The question here is at which strain along [0001] under uniaxial stress the density of Sc5GaN6 (P-6m2) reaches 3.918 g/cm³, within 0.004 g/cm³. We answer it with PET-OMat-S calculations in UPET 0.3.1. The calculations are restricted to the following settings: -1.5, 0, +1.5 and +3 %.

At 0 %, the starting point, the result is 3.946 g/cm³. Because stretching a crystal usually lowers its density, a result that is too high tells us which side of the range to try next. We therefore choose +1.5 % and obtain 3.917 g/cm³. This is within the tolerance, and the search ends with two runs in total.